# A prescribed mean nearest-neighbour distance for TiSn2Se2S4 (P3m1) and the shear strain between [1-100] and [0001] required to reach it

The shear strain between [1-100] and [0001] at which the mean nearest-neighbour distance of TiSn2Se2S4 (P3m1) attains 2.5437 Å, to within 0.0007 Å, is to be determined. For this purpose, calculations are carried out with PET-MAD-S 1.6+D3(BJ) using UPET. The settings open to calculation are restricted to 0, +2.25, +4.5 and +6.75 %.

The first run, at +2.25 %, gives 2.5491 Å. The result lies above the target, and one run does not indicate the direction of change. A second run is therefore made at +6.75 %, giving 2.5396 Å. A straight line through the last two runs reaches the target at about +4.8 %. The nearest available setting is +4.5 %, which gives 2.5441 Å. This value lies within the tolerance of the target, so the search is concluded after three runs.